The strain along [001] under uniaxial stress is sought at which Sn3Te2Se (I4/mmm) has a mean nearest-neighbour distance of 3.040 Å, within 0.001 Å, using calculations with PBEsol in VASP. No settings other than 0, +0.5, +1 and +1.5 % were accessible to the calculations.

The first run, at 0 %, gives 3.028 Å. The value so far is too low. Since stretching a crystal usually moves its atoms apart, the next setting is +1 %, which gives 3.040 Å. The result meets the target of 3.040 Å within the tolerance, so the search stops here.